## Screening of crystals that contain hydrogen for a target mean nearest-neighbour distance

It is to be found which of 12 crystals that contain hydrogen reaches a mean nearest-neighbour distance of 2.63 Å to within 0.05 Å. For this, PET-OMat-S+D3(BJ) calculations in UPET are run on one candidate at a time.

The table below lists the known mean atomic mass of each candidate.

```
candidate       structure  mean atomic mass (u)
SrReH9           P6_3/mmc                  25.7
PHF2           P2_12_12_1                  17.5
K2Na2H4SeS3            Cm                  25.3
BaCdFeH6            F-43m                  34.6
BaH2                 Pnma                  46.4
ScHS2              Cmc2_1                  27.5
KH2N             P4_2/ncm                  13.8
PdH12C12N2Cl4         P-1                  14.0
Li6HS2Cl               C2                  14.2
Rb5PH2             P4/mmm                  57.5
CaH2                 Pnma                  14.0
SiH9C3Cl           P2_1/m                   7.8
```

In choosing candidates, use is made of earlier results for crystals that contain hydrogen, in which a larger mean nearest-neighbour distance was mostly found where the mean atomic mass was higher.

A first calculation was made for SrReH9, giving 1.77 Å. Since the result was too low, BaH2 was chosen next for its higher mean atomic mass of 46.4 u. A value of 2.65 Å was obtained. This is the crystal that was looked for, and no further candidates are examined. In total, two runs were required.